We ask which of 11 crystals that contain tin has a volume per atom of 14.14 Å³, within 0.50 Å³. The volume per atom is calculated with LDA+U in VASP, one candidate at a time. Each candidate's mean atomic mass, known beforehand, appears in the table below.

| candidate | mean atomic mass (u) |
|---|---|
| BaSn2PbO6 (P4/mmm) | 67.8 |
| CdCuAgSnSe4 (I-4) | 89.8 |
| LaSn2O6 (I-42m) | 52.5 |
| WSnO5 (I4mm) | 54.6 |
| YbWSnO6 (P4mm) | 63.5 |
| CdMoSnO6 (P312) | 47.0 |
| ZnAu2SnS4 (I-42m) | 88.3 |
| LaTiSnO6 (I-4) | 44.6 |
| BaSnO3 (cubic perovskite) | 60.8 |
| CuAgHgSnSe4 (I-4) | 100.8 |
| SnSO (P4/nmm) | 55.6 |

Earlier results give a useful pointer here: among crystals that contain tin, those with a higher mean atomic mass tend, in most cases, to have a larger volume per atom as well.

1. The search starts with SnSO, whose volume per atom is found to be 15.13 Å³.
2. This is too high, so a crystal with a lower mean atomic mass is chosen next: LaSn2O6, with a mean atomic mass of 52.5 u. It gives 14.08 Å³.

Since this result falls within the tolerance, this is the crystal that was sought, found after two runs.